### Effective electron mass among crystals of three elements

Goal: an effective electron mass of 0.436 mₑ, within 0.020 mₑ. Candidates: 14 crystals of three elements. Method: PBEsol+D3(BJ) in SIESTA 5.4.2, one candidate per run. Earlier calculations give the band gap of each candidate. The table lists them.

```
candidate                  band gap (eV)
Ca2In2O5 (Ima2)                      1.1
SrSnO3 (Imma)                        1.7
MgBeSe2 (P6_3mc)                     2.8
ZnCdCl4 (C2/m)                       3.8
CdCO3 (R-3c)                         2.9
RbCdF3 (cubic perovskite)            3.1
MgHgS2 (P-4m2)                       1.4
Si5SnN8 (Pm)                         2.9
In4Se3S (P3m1)                       0.5
Al7Sb4P3 (Imm2)                      0.6
KCdF3 (cubic perovskite)             3.0
Cd4HgSe5 (I-4m2)                     0.3
SiSn5N8 (Pm)                         0.4
Na7LiO4 (P-43m)                      2.4
```

Earlier results for crystals of three elements show that a larger band gap mostly goes with a larger effective electron mass. We use this to choose.

In4Se3S is calculated first. Its effective electron mass is 0.072 mₑ. This is too low, so we need a larger band gap. KCdF3 has 3.0 eV. Its result is 0.442 mₑ. The result meets 0.436 mₑ. This is the crystal we sought, found after two runs.